Finding the share of Si replaced by Sn at which SiGe (zinc blende) has the desired density

At what share of Si replaced by Sn does the density of SiGe (zinc blende) reach 4.48 g/cm³, within 0.08 g/cm³? This is determined by calculations with PBEsol in VASP 6.6.1. The available settings are limited to 0, 25, 50, 75 and 100 %, and no runs can be made at other values.

The initial run at 100 % gives a value of 5.56 g/cm³. Since the first run was made at an extreme setting and returned a value that was too high, the search can continue in one direction only. The next run used 75 % and gave 5.28 g/cm³. A linear estimate through the two latest runs gives about 4 %. The run at the nearest setting, 0 %, yields 3.94 g/cm³. A straight line through the last two runs reaches the target at about 30 %. The nearest setting available is 25 %, which gives 4.48 g/cm³. This is within the tolerance, and the search ends here.

The table below records each run in the order performed.

| share replaced (%) | density (g/cm³) |
|---|---|
| 100 | 5.56 |
| 75 | 5.28 |
| 0 | 3.94 |
| 25 | 4.48 |